**Searching crystals that contain tin for a target effective hole mass**

Which of 10 crystals that contain tin has an effective hole mass of 1.143 mₑ, within 0.090 mₑ? The effective hole mass is calculated with PBE in the unnamed plane-wave code, one candidate at a time. Before the search, the band gap of each candidate is known from previous calculations, as listed below.

\begin{tabular}{lr}
\hline
candidate & band gap (eV) \\
\hline
Mg2ZrSnS6 (R3) & 0.9 \\
Si14GeSn (P-4m2) & 0.3 \\
Zr3Sn3N8 (P-6) & 1.1 \\
Ti2Ge3SnO9 (P4/mmm) & 1.4 \\
Sc2Sn2Te5 (Cm) & 0.5 \\
SiGeSn2O8 (Cmm2) & 1.2 \\
ZnCdSn2O6 (R3) & 1.1 \\
HfSiGeSnO8 (Cmm2) & 1.9 \\
HfSi2SnO8 (I-4m2) & 2.6 \\
HfTiNi2Sn2 (Pmn2\_1) & 0.4 \\
\hline
\end{tabular}

Guide for the search: in earlier results for crystals that contain tin, a larger band gap mostly came with a larger effective hole mass.

1. The calculation for Sc2Sn2Te5, the first candidate, gives 0.209 mₑ.
2. Too low, so we move to a larger band gap. For Ti2Ge3SnO9, with 1.4 eV, the result is 1.365 mₑ.
3. Joining the last two results by a straight line gives a band gap of about 1.2 eV. Among those left, SiGeSn2O8, at 1.2 eV, is nearest. Its result is 1.568 mₑ.
4. The result for SiGeSn2O8 moved away from the target, against the rule of thumb. So the band gap is not all that counts, and the search goes on. Since the value exceeds the target, a crystal with a smaller band gap is chosen next. This is Mg2ZrSnS6, at 0.9 eV, which gives 1.141 mₑ.

That meets the tolerance. The search ends here after four runs.